# On the biaxial strain in the (0001) plane required for a given band gap of ScInO3 (P6_3/mmc)

The aim is to find the biaxial strain in the (0001) plane at which the band gap of ScInO3 (P6_3/mmc) equals 2.32 eV, within a tolerance of 0.01 eV. The calculations use PBEsol in Quantum ESPRESSO 7.5. The set of settings at which calculations were possible is limited to -1, -0.5, 0, +0.5 and +1 %.

A first run is made at 0 %, giving 2.38 eV.

The result exceeds the target, but one run alone does not show which way to move. A second run at +0.5 % gives 2.32 eV.

The result is therefore within the tolerance, and the search concludes.